## Which of the crystals of space group Pmmm that contain oxygen has the wanted density

We look for a density of 5.973 g/cm³, within 0.100 g/cm³, among 12 crystals of space group Pmmm that contain oxygen. The candidates are calculated one after the other with r2SCAN, run in the unnamed code.

We start from what is known. The following table lists the mean atomic mass of each candidate.

| candidate | mean atomic mass (u) |
|---|---|
| ZrHfSn2O8 | 53 |
| GeSn3O8 | 46 |
| SrCaHfSnO6 | 52 |
| ZrHfTi2O8 | 41 |
| ZrHfSiGeO8 | 42 |
| ZrHfTa2O8 | 63 |
| HfTa3O8 | 71 |
| BaSrZrTiO6 | 46 |
| Zr3HfO8 | 48 |
| SiGe3O8 | 31 |
| BaSrZrSnO6 | 53 |
| BaSrTiNbO6 | 46 |

Among crystals of space group Pmmm that contain oxygen, a higher mean atomic mass has mostly gone with a higher density in earlier results. This helps us decide which candidate to try.

1. Our first calculation is for HfTa3O8. The density is 9.818 g/cm³.
2. That is too high, so next we pick a crystal with a lower mean atomic mass: ZrHfTi2O8, at 41 u. It gives 5.881 g/cm³.

This crystal meets the target of 5.973 g/cm³. The search took two runs.